# Search among crystals that contain nitrogen for a target minimum optical phonon frequency

The aim was to find which of 8 crystals that contain nitrogen had a minimum optical phonon frequency of 129 cm⁻¹, within 6 cm⁻¹. The minimum optical phonon frequency was calculated for one candidate at a time with PBEsol+D3(BJ) in GPAW 26.7.0.

Earlier calculations had already given the volume per atom for every candidate, as shown in the following table.

| candidate | volume per atom (Å³) |
|---|---|
| GaAl3N4 (P-43m) | 10.699 |
| InN (wurtzite) | 15.123 |
| BN (wurtzite) | 5.815 |
| Li3N (P6_3/mmc) | 8.133 |
| KLiSnN2 (P-4m2) | 16.409 |
| GaAl3N4 (P-4m2) | 10.702 |
| GaIn3N4 (P-43m) | 14.206 |
| GaN (wurtzite) | 11.658 |

Among crystals that contain nitrogen, a larger volume per atom mostly went with a lower minimum optical phonon frequency in earlier results, and the search made use of this. The search started from InN, which gave 82 cm⁻¹. The result was below the target, and the next candidate was chosen with a smaller volume per atom. This was GaIn3N4 (14.206 Å³), which gave 115 cm⁻¹. To raise the value, a smaller volume per atom was needed. GaN, with a volume per atom of 11.658 Å³, came next and gave 132 cm⁻¹. The value was within the tolerance, so this crystal was taken as the result of the search.